**Minimum optical phonon frequency of Si5Ge3 (Cmm2) as a function of pressure**

Runs with PBE in GPAW are used to find the pressure at which Si5Ge3 (Cmm2) reaches a minimum optical phonon frequency of 83 cm⁻¹. A deviation of up to 1 cm⁻¹ is accepted. The settings available for runs are 0, 2, 4 and 6 GPa, and no others.

The first run, at 0 GPa, gives 90 cm⁻¹.

The first run sat at the edge of the available settings. Its value came out too high. All remaining candidates lie on one side, and 4 GPa is next. It yields 81 cm⁻¹.

The results at 0 GPa and 4 GPa bracket the target. So we try 2 GPa, which lies between them. The result is 86 cm⁻¹.

The target of 83 cm⁻¹ lies between the results for 2 GPa and 4 GPa. Neither result is within the tolerance. The closer one is 4 GPa, with 81 cm⁻¹. A straight line between the two results reaches the target at about 3.2 GPa.